Tuning the minimum direct gap of MgSe (rock salt) by varying the strain along [111] under uniaxial stress

Using DD-r2SCANH in the unnamed code, we searched for the strain along [111] under uniaxial stress at which MgSe (rock salt) has a minimum direct gap of 4.202 eV, within 0.010 eV. Before these calculations, the structures were relaxed with r2SCAN. Only -4.5, -3, -1.5 and 0 % are available as settings for the runs.

Starting at 0 %, we obtain 4.354 eV. The first run, at one end of the range of settings, gave a value above the target. All remaining settings lay on one side of it. We therefore ran -1.5 % next, which gave 4.291 eV. A straight line through the last two runs reaches the target at about -3.6 %. The nearest available setting is -3 %, which gives 4.205 eV. The target was 4.202 eV, and this result is within the tolerance. The search ended after three runs.